This section finds, by HSE06@PBE calculations in GPAW, the pressure at which the minimum direct gap of Mo4SeS7 (P3m1) comes within 0.01 eV of 1.97 eV. Structures: relaxed with PBE+D3(BJ) prior to the calculations reported here. Calculations are available only at 0, 1, 2, 3 and 4 GPa.

Starting at 0 GPa, the value obtained is 1.89 eV. The value from the first run, taken at the outermost setting, was too low. This left one side of the range open, and 1 GPa was tried next, with the result 1.93 eV. The straight line through the previous two results meets the target at roughly 2.0 GPa, so the next run is at 2 GPa, the closest setting available. It gives 1.96 eV. This is within the tolerance of the target, and the search ends.